**Fermi velocity across crystals with the Heusler structure: search for a target value**

Sought here is a crystal among 12 crystals with the Heusler structure with a Fermi velocity of 3.56 ×10⁵ m/s, within 0.30 ×10⁵ m/s. Values come from LDA in Quantum ESPRESSO 7.5, one candidate at a time. Known values of the volume per atom, from earlier calculations, for each candidate:

| candidate | volume per atom (Å³) |
|---|---|
| MnCrGe2 | 12.23 |
| LiAl2Pt | 13.40 |
| LiIn2Ir | 16.12 |
| YInCu2 | 16.78 |
| TiInRh2 | 14.87 |
| TiInCu2 | 14.12 |
| MnCo2Si | 10.43 |
| AlRuMo2 | 14.36 |
| CdCu2Pb | 16.78 |
| HfGaPd2 | 15.50 |
| NbGaNi2 | 12.55 |
| VAlCo2 | 11.10 |

Among crystals with the Heusler structure, earlier results show that a larger volume per atom mostly goes with a higher Fermi velocity, and the choice follows this. With TiInCu2 as the starting point, the result is 4.55 ×10⁵ m/s. That is too high, so a crystal with a smaller volume per atom is next: LiAl2Pt, whose volume per atom is 13.40 Å³. It gives 10.07 ×10⁵ m/s. Contrary to the rule of thumb, LiAl2Pt takes the result away from the target, showing that volume per atom is not the whole story. Searching continues. Since the result exceeds the target, VAlCo2 follows, with a smaller volume per atom of 11.10 Å³, and yields 1.93 ×10⁵ m/s. Drawing a straight line through the last two points suggests a volume per atom of roughly 11.56 Å³, so MnCrGe2 (12.23 Å³) is next. It gives 3.09 ×10⁵ m/s. Linear estimate: a volume per atom near 12.69 Å³. The closest remaining candidate is NbGaNi2 at 12.55 Å³, which yields 3.39 ×10⁵ m/s. This is the crystal that was looked for. It meets 3.56 ×10⁵ m/s, and the search needed five runs.